For TiCrCN (R3m), the biaxial strain in the (0001) plane is sought that gives a density of 5.68 g/cm³, with a tolerance of 0.02 g/cm³. All runs use PET-OMat-S in UPET. Only the settings -2, -1, 0, +1 and +2 % are available for the calculations.

First setting: 0 %. Result: 5.56 g/cm³. The current result is too low. It is known that stretching a crystal usually lowers its density, so the search moves to -2 %, where the value is 5.73 g/cm³.

On a linear estimate the target lies at about -1.4 %. Of the settings available, -1 % is nearest. It gives 5.64 g/cm³. No setting meets the tolerance. The target of 5.68 g/cm³ lies between the results for the neighbouring settings -2 % and -1 %, but neither result is close enough. The nearer is -1 %, with 5.64 g/cm³. A straight line between the two results reaches the target at about -1.4 %.